We look for the biaxial strain in the (001) plane that brings the minimum direct gap of SiO2 (C2/c) to 6.266 eV (tolerance 0.005 eV), calculating with r2SCAN+D3(BJ) in VASP. The structures come from an earlier relaxation with PBE. Only a fixed set of settings can be run here: -2.25, -1.5, -0.75 and 0 %.

The search begins at 0 %, with a result of 6.161 eV. We started at the end of the range, and the result came out too low. That leaves settings on one side only. Next is −0.75 %, which gives 6.197 eV. A linear estimate from the last two points puts the target near −2.19 %. We run the closest available setting, −2.25 %, and get 6.263 eV. That matches 6.266 eV within the tolerance, so no more runs are needed.